We want to find, among 9 crystals of space group R3m, one with a degree of spin polarisation near the Fermi level of 22.69 % (within 3.00 %). Each candidate is calculated in turn using LDA in CP2K. For the structures themselves, a relaxation with PBEsol was done first, and these calculations start from it. The table below lists the mean atomic mass of each candidate, which is known in advance.

| candidate | mean atomic mass (u) |
|---|---|
| NaVS2 | 35 |
| Co3Sn2SeS | 75 |
| MnFeSeS | 55 |
| CrCuS2 | 45 |
| KTiSe2 | 61 |
| BiFeO3 | 63 |
| MnFeSO | 40 |
| KTiPBr | 49 |
| CdFeSO | 54 |

In crystals of space group R3m, the mean atomic mass and degree of spin polarisation near the Fermi level have tended to move in opposite directions in earlier results: a higher mean atomic mass mostly means a lower degree of spin polarisation near the Fermi level. That guides the search. The first candidate is MnFeSO, with a degree of spin polarisation near the Fermi level of 25.94 %. The value is above the target. A crystal with a higher mean atomic mass is needed, so I took KTiPBr (mean atomic mass of 49 u), and it gives 87.33 %. The rule of thumb fails for KTiPBr, whose result is further off. The mean atomic mass is only part of the picture, so the search continues. Since the result is too high, I moved to a crystal with a higher mean atomic mass, namely Co3Sn2SeS (75 u), which gives 20.94 %. This crystal matches the target within tolerance, which ends the search.